Which biaxial strain in the (111) plane brings the mean nearest-neighbour distance of CoSi (P2_13) to 2.3196 Å? We accept results within 0.0005 Å. Each run is done with VASP at the PBE level. Runs can be done at 0, +0.5, +1 and +1.5 % and nowhere else. Any answer has to come from one of these settings.

The search begins at 0 %, with a result of 2.3160 Å. The last result is too low. The relevant physics is that stretching a crystal usually moves its atoms apart. +1 % lies on the side this suggests. Its result is 2.3238 Å. Drawing a straight line through the last two results gives about +0.46 %. The next run is at +0.5 %, the nearest option. The result is 2.3197 Å. This matches 2.3196 Å within the tolerance. No further runs are needed.